For a set of 8 crystals that contain zinc, a candidate with a band gap of 1.8 eV, within 0.1 eV, was sought. The calculations were performed with the unnamed code and HSE06, one candidate at a time.

Earlier calculations provide the formation energy for every candidate. These values are given below.

```json
[
  {"candidate": "ScZnAu6", "structure": "P4/mmm", "formation energy (eV/atom)": -0.327},
  {"candidate": "LaZnAl", "structure": "P-6m2", "formation energy (eV/atom)": -0.472},
  {"candidate": "SrZnSi", "structure": "P6_3/mmc", "formation energy (eV/atom)": -0.454},
  {"candidate": "ZnCu2GeSe4", "structure": "I-4", "formation energy (eV/atom)": -0.498},
  {"candidate": "ZnCu2GeTe4", "structure": "I-4", "formation energy (eV/atom)": -0.309},
  {"candidate": "ZnCdSe2", "structure": "Cm", "formation energy (eV/atom)": -0.803},
  {"candidate": "Y3Zn2Au", "structure": "P4/mmm", "formation energy (eV/atom)": -0.571},
  {"candidate": "Zn3Be2SeS4", "structure": "I-4m2", "formation energy (eV/atom)": -0.986}
]
```

Among crystals that contain zinc, a higher formation energy has been found in earlier results to go mostly with a smaller band gap, and the selection was guided accordingly. For ScZnAu6, the first candidate, the band gap was calculated as 0.0 eV. The value being below the target, the next candidate was Y3Zn2Au, which has a lower formation energy (-0.571 eV/atom). It gave 0.0 eV. This result is too low, so a crystal with a lower formation energy was chosen next: ZnCdSe2, whose formation energy is -0.803 eV/atom. It gave 1.8 eV. This crystal is therefore the one that was sought, and the search was ended.